## Searching crystals of space group P3m1 for a given elastic constant C12

A crystal is sought among 13 crystals of space group P3m1 whose elastic constant C12 lies within 4.00 GPa of 28.24 GPa. The candidates are calculated in turn with PET-OMat-S, run in UPET.

Earlier calculations have already determined the volume per atom of each candidate. These values are listed here.

| candidate | volume per atom (Å³) |
|---|---|
| Zr2TaSiC2 | 14.396 |
| MgCd2AsP | 21.910 |
| MgSiN2 | 11.097 |
| Si2Ge | 21.400 |
| Al3SbAs2 | 25.684 |
| HfTa3Al2C2 | 15.024 |
| Cu2NCl | 14.850 |
| Si5Sn3C4 | 16.483 |
| KNaSn7 | 31.172 |
| ScAl5N6 | 11.264 |
| SiGe2Sn3C2 | 20.561 |
| HgPbTeSe | 39.267 |
| FeCo2Ni | 11.002 |

For crystals of space group P3m1, earlier results suggest that a larger volume per atom usually comes with a lower elastic constant C12, so the choice follows that trend. The search begins with MgCd2AsP, and the result is 52.21 GPa. Since the value exceeds the target, we turn to a crystal with a larger volume per atom, KNaSn7 (31.172 Å³). Its result is 27.18 GPa. With a result this close to 28.24 GPa, this crystal is the one looked for, and the search is complete.